Finding the pressure at which K2S (antifluorite) reaches a given mean nearest-neighbour distance

The question is at which pressure the mean nearest-neighbour distance of K2S (antifluorite) reaches 3.015 Å, within 0.010 Å. I answered it with PBEsol calculations in Quantum ESPRESSO 7.5. The available settings for runs are 0, 2, 4, 6 and 8 GPa, and no others.

Starting at 6 GPa gives 2.971 Å.

The value so far is too low. Since pressure usually brings the atoms closer together, the next run was 2 GPa, which gave 3.081 Å.

The linear estimate from the last two runs is about 4.4 GPa. The closest setting available is 4 GPa, giving 3.020 Å.

That is close enough to 3.015 Å, so no further runs are needed.

Below is each run mentioned so far, in the sequence in which it was carried out.

```
pressure (GPa)  mean nearest-neighbour distance (Å)
6                                             2.971
2                                             3.081
4                                             3.020
```